The task: find the strain along a shortest lattice vector under uniaxial stress at which CdF2 (single layer) has a minimum optical phonon frequency of 250 cm⁻¹, within 1 cm⁻¹. We use r2SCAN in VASP for each run. Keep the available settings in mind. They are 0, +0.8, +1.6 and +3.2 %, and nothing in between.

At +3.2 %, the first run gives 247 cm⁻¹.

Since the first setting was at the end of the list and gave a value that is too low, the remaining settings all lie on one side. We take +1.6 %. The result is 254 cm⁻¹.

The settings +1.6 % and +3.2 % are neighbours, and the target of 250 cm⁻¹ lies between their results. Neither result is within the tolerance, though. The closest is +3.2 %, with 247 cm⁻¹. A straight line between the two results reaches the target at about +2.51 %.